We want to find the pressure at which BaSnO3 (R-3) has a lattice parameter c of 16.7028 Å, with a tolerance of 0.0800 Å. To do this, we run HSE06 calculations in VASP at several settings. The available settings are 0, 5, 10, 15 and 20 GPa. Any answer therefore has to be one of these values.

We begin at 5 GPa and obtain 16.8652 Å.

The result so far is too high. Since pressure usually shortens the lattice parameters, the next setting should lie on the side that corrects this, so we ran 15 GPa, which gave 16.0412 Å.

With the target between the values found at 5 GPa and 15 GPa, 10 GPa is a sensible next choice, as it lies between them. It yields 16.4554 Å.

No available setting gives a result within the tolerance. The neighbouring settings 5 GPa and 10 GPa bracket the target of 16.7028 Å, yet both miss it. Of the two, 5 GPa comes closest, at 16.8652 Å. Interpolating linearly between them, we would expect the target near 7.0 GPa.

To see the runs side by side, the table below gives each of them in the order it was carried out.

\begin{tabular}{lr}
\hline
pressure (GPa) & c (Å) \\
\hline
5 & 16.8652 \\
15 & 16.0412 \\
10 & 16.4554 \\
\hline
\end{tabular}